From 8 crystals of space group P4/mmm, a crystal with a Young's modulus of 239.99 GPa, within 10.00 GPa, was sought. Each candidate was calculated individually with PET-OMAD-S in UPET.

Values of the mean nearest-neighbour distance from earlier calculations are given for all candidates in the table that follows.

```
candidate  mean nearest-neighbour distance (Å)
ZrTaC2                                   2.264
Y2CuIr                                   2.942
Rb3I2Br                                  3.672
Ca2AsH                                   2.524
TiNbCN                                   2.170
LuYTl6                                   3.286
TaAsP                                    2.671
Ta2SiC                                   2.391
```

The choice was guided by earlier results for crystals of space group P4/mmm, in which a larger mean nearest-neighbour distance mostly went with a lower Young's modulus.

A first calculation for TiNbCN yielded a Young's modulus of 392.65 GPa. The next candidate, TaAsP, was chosen for its larger mean nearest-neighbour distance of 2.671 Å, because the previous value was too high. It gave 244.78 GPa. This matched the target of 239.99 GPa within the tolerance, so this crystal was the one being looked for.